Among 9 crystals of space group R3m, the one sought has a minimum direct gap of 0.273 eV, allowing 0.050 eV. Its minimum direct gap is obtained candidate by candidate with PBE in the unnamed code. Each candidate's mean atomic mass, known beforehand, is given in the following table.

| candidate | mean atomic mass (u) |
|---|---|
| Zn2Cd2Te3Se | 102.17 |
| V2MnCoBi2 | 105.62 |
| K4ZnAsP | 46.81 |
| Zn2In2CdO6 | 51.71 |
| YSc2Al2N5 | 30.28 |
| YSc2In2N5 | 47.85 |
| Sc3AlInN5 | 34.67 |
| YSc2Ga2N5 | 38.83 |
| GaAl3As4 | 56.29 |

Within crystals of space group R3m, earlier results link a higher mean atomic mass to a smaller minimum direct gap in most cases, which guides the choice of candidates.

Sc3AlInN5 comes first. Its minimum direct gap is 1.680 eV. Too high a value calls for a higher mean atomic mass. The candidate Zn2Cd2Te3Se, with 102.17 u, is calculated next and gives 0.426 eV. Since the result exceeds the target, V2MnCoBi2 follows, its mean atomic mass being higher at 105.62 u. The result is 0.266 eV. The search ends here, since this crystal meets the target of 0.273 eV.